## Which of the crystals of space group P-6m2 has the wanted transverse speed of sound

The aim is a transverse speed of sound of 2.181 km/s, within 0.030 km/s, among 13 crystals of space group P-6m2. Each candidate gets its own EAM calculation in LAMMPS.

Known mean atomic mass for all candidates:

| candidate | mean atomic mass (u) |
|---|---|
| Co3Cu5 | 61.8 |
| CoNi2Pd | 70.7 |
| FeCo2Pd | 70.0 |
| Fe2CoNi | 57.3 |
| Cu7Au | 80.2 |
| Co3Cu | 60.1 |
| AgAu2Pt | 174.2 |
| Fe2CoPt | 91.4 |
| Co2CuAg | 72.3 |
| NiAg3 | 95.6 |
| CoAg3 | 95.6 |
| Ni2Pd | 74.6 |
| Fe3Pd | 68.5 |

Previous data on crystals of space group P-6m2 link a higher mean atomic mass to a lower transverse speed of sound in most cases, and that steers which candidate comes next.

1. FeCo2Pd is calculated first and gives 2.301 km/s.
2. With the value too high, Cu7Au comes next for its higher mean atomic mass of 80.2 u, and it gives 1.624 km/s.
3. The linear estimate from the last two results is a mean atomic mass of about 71.8 u. Of the crystals left, Co2CuAg, at 72.3 u, is nearest, and it gives 2.194 km/s.

This is the crystal we were looking for, so the search stops here.